In this exercise, the density of states near the Fermi level of 9 films with (001) faces is calculated candidate by candidate with r2SCAN in VASP, until one is found at 0.61 states/eV per atom within 0.02 states/eV per atom.

The mean nearest-neighbour distance of each candidate is known from earlier calculations and is listed in the following table.

| candidate | crystal structure | film | mean nearest-neighbour distance (Å) |
|---|---|---|---|
| ErP(001) | rock salt | 5.6 Å | 2.7587 |
| HfNi2Si(001) | Pmma | 18.1 Å | 2.4122 |
| LiTiO2(001) | I4_1/amd | 6.3 Å | 2.0045 |
| NiSbS(001) | P2_13 | 11.7 Å | 2.3801 |
| ReW2(001) | Fmmm | 19.9 Å | 2.6829 |
| PtSi(001) | Pnma | 8.9 Å | 2.3971 |
| ZrC(001) | rock salt | 11.7 Å | 2.3079 |
| GeC(001) | rock salt | 15.2 Å | 2.1524 |
| Cu6Ag(001) | C2/m | 11.5 Å | 2.4959 |

Earlier results for films with (001) faces show that those with a larger mean nearest-neighbour distance mostly have a higher density of states near the Fermi level as well. This guides the choice of the next candidate. The first calculation, for NiSbS(001), yields a density of states near the Fermi level of 0.43 states/eV per atom. This is too low, so a crystal with a larger mean nearest-neighbour distance is taken next: HfNi2Si(001), with a mean nearest-neighbour distance of 2.4122 Å. It gives 0.62 states/eV per atom. The value is within the tolerance of the target, and this crystal is the one sought.